Screening crystals that contain iodine for a target formation energy

This section reports on a search among 9 crystals that contain iodine for one with a formation energy of 0.2857 eV/atom, with a tolerance of 0.0600 eV/atom. Each candidate is calculated in turn with rev-vdW-DF2 in CP2K. The volume per atom of each candidate is known from earlier calculations and is listed below.

```
candidate	structure	volume per atom (Å³)
WMoAs2I2	P-6m2	22.8
Rb2Sr2I3Cl3	Pmmm	43.8
PbI2	P3m1	44.2
Hg2ICl	I4mm	32.6
Ag2PbSbI	P3m1	31.2
Rb3LiI4	Pm-3m	45.6
Rb2Ge2I3Cl3	Pmmm	35.9
Ag2PbAsI	P3m1	28.7
CsNaPdI2Br4	I-4m2	34.0
```

Among crystals that contain iodine, earlier results indicate that a larger volume per atom mostly goes with a lower formation energy. The selection of candidates is guided accordingly.

The first candidate is PbI2, whose formation energy comes out as -1.0186 eV/atom.

The result lies below the target. Accordingly, Ag2PbSbI was selected, whose volume per atom of 31.2 Å³ is smaller. Its calculation yielded -0.1302 eV/atom.

A linear estimate from the last two results suggests a volume per atom of roughly 25.1 Å³. The closest remaining candidate is WMoAs2I2, with 22.8 Å³, whose calculation yielded 0.2721 eV/atom.

This identifies the crystal sought, and no further candidates need to be examined.